So for ScGa2InO6 (P3m1), we're looking for the pressure where the band gap comes out at 1.92 eV, within 0.01 eV. The runs are PBE, done in SIESTA 5.4.2. Runs are possible at 0, 2, 4 and 6 GPa. That's the full list.

Let's begin at 0 GPa. We get 1.69 eV.

Too low at the extreme setting. So we can drop that end and look only the other way. 4 GPa is next. The result is 1.85 eV.

A linear estimate from the last two runs says about 5.7 GPa. Closest available is 6 GPa. It gives 1.92 eV.

That is close enough to 1.92 eV. The search is done after three runs.